The aim was to find the pressure at which the density of Pb6SeS5 (C2/m) reached 8.722 g/cm³, within 0.040 g/cm³. This was answered with PBEsol calculations in VASP. No runs were possible between or beyond the listed settings, which were 0, 2, 4 and 8 GPa.

At 0 GPa, the first run gave 7.842 g/cm³. With the value so far too low, the search moved to the side indicated by the physics, because pressure raises the density. The run at 4 GPa gave 8.324 g/cm³. From the last two runs, a linear estimate pointed to about 7.3 GPa. At 8 GPa, the nearest setting available, the result was 8.734 g/cm³. This was close enough to 8.722 g/cm³, and the search was closed after three runs.